**Matching a target volume per atom in ZnO (wurtzite) by varying the biaxial strain in the (0001) plane**

The volume per atom of ZnO (wurtzite) is to be brought to 12.57 Å³, within 0.02 Å³. The required biaxial strain in the (0001) plane is found by runs with SevenNet-l3i5, done in SevenNet 0.13.0. No settings other than 0, +1.2, +2.4 and +3.6 % can be used for the runs.

The first run is made at 0 %. It gives 12.42 Å³. +2.4 % is chosen next. The reason is that the current value is too low and stretching a crystal usually gives it more volume. The run at +2.4 % gives 12.70 Å³. From a linear estimate, the target is expected near +1.3 %. So +1.2 % is used, as the closest setting. The result is 12.56 Å³. The result is close enough to 12.57 Å³, and the search is complete.